### Locating the share of Ga replaced by Al at which Ga2InAs3 (I-4m2) attains a given density

At which share of Ga replaced by Al does the density of Ga2InAs3 (I-4m2) come to 4.79 g/cm³, within 0.05 g/cm³? This was determined from PBEsol calculations performed in the unnamed code. Runs are available at 0, 25, 50, 75 and 100 % and at no other settings.

The first run was performed at 50 % and gave 4.94 g/cm³. With the value too high and only one run available, the direction was uncertain, so a second calculation was carried out at 75 %. It gave 4.69 g/cm³. Although the target of 4.79 g/cm³ is bracketed by the results for 50 % and 75 %, two neighbouring settings, neither lies within the tolerance, so the search stops without a match. The closest result is 4.69 g/cm³, obtained with 75 %. Interpolating linearly, the target would be reached at roughly 65 %.